Target: basal-plane thermal expansion coefficient at 300 K of 51 ×10⁻⁶/K ± 1 ×10⁻⁶/K among 11 elemental crystals. Candidates are calculated one by one with PBEsol in Quantum ESPRESSO. The table lists the bulk modulus of each candidate, taken from earlier calculations.

| candidate | structure | bulk modulus (GPa) |
|---|---|---|
| Ag | P6_3/mmc | 121 |
| Sr | hcp | 12 |
| La | P6_3/mmc | 27 |
| Tc | hcp | 329 |
| Ir | hcp | 384 |
| Zr | P6/mmm | 102 |
| Ba | hcp | 9 |
| Na | hcp | 8 |
| Ti | P6/mmm | 121 |
| Si | P6_3/mmc | 94 |
| Os | hcp | 435 |

Among elemental crystals, a higher bulk modulus has mostly gone with a smaller basal-plane thermal expansion coefficient at 300 K in earlier results. The search uses this to pick candidates.

1. Run 1, Ti: 11 ×10⁻⁶/K.
2. Below target. Next is Na, with a lower bulk modulus of 8 GPa: 50 ×10⁻⁶/K.

This crystal matches the target within the tolerance, which ends the search after two runs.